**Finding the pressure that gives Cd5TeSeS3 (Imm2) the band gap I want**

Which pressure brings the band gap of Cd5TeSeS3 (Imm2) to 1.32 eV, within 0.02 eV, can be answered with HSE06+D3(BJ) calculations in VASP 6.6.1, and that is what was done here. Before these calculations, all structures had been relaxed with PBE. Only 0, 2, 4, 6 and 8 GPa are available as settings for the runs.

A first calculation at 8 GPa comes out at 1.67 eV. The first run used the setting at the very end of the range, and its result was too high, so the search continued with the settings on the only side left, beginning with 4 GPa. It gave 1.52 eV. From a straight line through the last two runs, the target should be met at around -1.3 GPa. The closest setting is 0 GPa, and it gives 1.32 eV. This is close enough to the target of 1.32 eV, and the search ends after three runs.